## Density of Ga3InN4 (Cm) as a function of biaxial strain in the (100) plane

The runs below seek the biaxial strain in the (100) plane at which Ga3InN4 (Cm) has a density of 6.205 g/cm³, within 0.030 g/cm³. All of them were carried out with PBE in CP2K 2026.2. Runs can be carried out at -3, -1.5, 0, +1.5 and +3 % and at no other settings.

The initial run is made at 0 % and gives 6.088 g/cm³. The value so far was too low, and since stretching a crystal usually lowers its density, the search moved to -1.5 %, which gave 6.225 g/cm³. As this lies within the tolerance of the target, the search ended at this point.